For Cr (bcc), find the pressure at which the elastic constant C11 comes to 580 GPa within 2 GPa. Each run is a calculation with PBEsol in Quantum ESPRESSO. Results can be obtained for 0, 2, 4, 6 and 8 GPa, and for no other settings.

At 0 GPa, the first run gives 534 GPa.

Result of the first run: too low, at an extreme setting. That leaves the settings on one side only. Next: 4 GPa, which gives 557 GPa.

By a linear estimate from the last two runs, the target lies near 8.0 GPa. The closest setting available, 8 GPa, gives 581 GPa.

Since this lies within the tolerance of the target value, no further runs are needed.